Screening crystals that contain gallium by density

The question is which of 11 crystals that contain gallium reaches a density of 4.5 g/cm³, within 0.1 g/cm³. I compute the candidates one by one with r2SCAN in the unnamed code. The mean atomic mass of each candidate is already known and is listed below.

```
candidate            mean atomic mass (u)
Sc3GaO (Pm-3m)                      44.12
AlGa2In3As6 (P1)                    80.03
AlGa2Ag3S6 (P31m)                   56.87
AlGaCu2S4 (I-42m)                   44.00
LiGa2AgSe4 (I-4)                    71.27
GaInSb2 (R3m)                      107.02
MgGa2Te2Se2 (C2)                    82.41
CaGaO (P4/nmm)                      41.93
GaNi4Sn2Sb (I4/mmm)                 82.96
Ga2InSb3 (C222)                    103.26
AlGaNi2 (Heusler)                   53.52
```

I chose candidates with this in mind: among crystals that contain gallium, earlier results show that the density is mostly higher where the mean atomic mass is higher.

Starting with LiGa2AgSe4, I obtain a density of 4.9 g/cm³. The result is too high. I move to a lower mean atomic mass and try AlGa2Ag3S6 (56.87 u), which gives 5.0 g/cm³. The result for AlGa2Ag3S6 moved away from the target, against the rule of thumb, so the mean atomic mass is not all that counts. I continue the search. Since the value is above the target, I choose Sc3GaO, whose mean atomic mass is lower at 44.12 u. Its result is 4.5 g/cm³. This is the crystal I was looking for.